The effective electron mass of crystals of space group P6_3/mmc and selection of a candidate with the target value

Which of 9 crystals of space group P6_3/mmc has an effective electron mass of 0.26 mₑ, within 0.01 mₑ, was determined by calculating the effective electron mass of the candidates one by one with PBE in SIESTA. Values of the minimum direct gap are available from earlier calculations for all candidates and are collected in the following table.

| candidate | minimum direct gap (eV) |
|---|---|
| NaLiS | 3.03 |
| Li3Bi | 0.74 |
| CsLiS | 2.36 |
| CaClF | 5.64 |
| LuAlO3 | 3.69 |
| CsInO2 | 1.82 |
| YAlO3 | 3.88 |
| AlInO3 | 2.29 |
| NaInO2 | 0.90 |

Among crystals of space group P6_3/mmc, a larger minimum direct gap has been found in earlier results to go mostly with a larger effective electron mass, and the selection was guided accordingly.

For LuAlO3, the first candidate, the effective electron mass was calculated as 0.37 mₑ.

As the value was too high, AlInO3 was taken next because of its smaller minimum direct gap of 2.29 eV. A value of 0.25 mₑ was obtained.

This crystal matches the target of 0.26 mₑ within the tolerance and was accordingly taken as the result of the search.